### Screening crystals that contain manganese for a chosen transverse speed of sound

With r2SCAN in GPAW 26.7.0, the transverse speed of sound of 15 crystals that contain manganese is calculated in turn to find one within 0.090 km/s of 2.932 km/s. The table lists the known mean atomic mass of every candidate.

```
candidate   structure  mean atomic mass (u)
MnAl2          P4/mmm                  36.3
Sc3MnS4         Pm-3m                  39.8
ScMnS2         P4/mmm                  41.0
MnAg3      Cu3Au type                  94.6
MnPt3      Cu3Au type                 160.0
Li6MnCl8        Fm-3m                  25.3
MnGaCo2       Heusler                  60.6
MnB2           P6/mmm                  25.5
MnCo2Si       Heusler                  50.2
MnBeSe2         P-4m2                  55.5
MnS         rock salt                  43.5
KMnAs          P4/nmm                  56.3
MnIn2          P4/mmm                  94.9
MnGa2          P4/mmm                  64.8
MnCo2Ge       Heusler                  61.4
```

Earlier results for crystals that contain manganese show that those with a higher mean atomic mass mostly have lower values of transverse speed of sound. This guides the choice. The first result, for ScMnS2, is 3.529 km/s. This is above the target. A candidate with a higher mean atomic mass should help, and MnGa2 has one, at 64.8 u. Its result is 2.955 km/s. Being close enough to 2.932 km/s, this crystal ends the search.